At which pressure does the mean nearest-neighbour distance of TaSi (P6_3/mmc) come to 2.4947 Å, within 0.0010 Å? Calculations with MACE-MPA-0, performed in MACE, are used to answer this. Only the following settings can be evaluated: 0, 1.5, 3 and 4.5 GPa.

The first run, at 0 GPa, gives 2.5017 Å.

At this stage the result is too high. It is known that pressure usually brings the atoms closer together. The search therefore moves to 1.5 GPa, where the value is 2.4951 Å.

The result agrees with the target of 2.4947 Å within the tolerance, so no further runs are needed.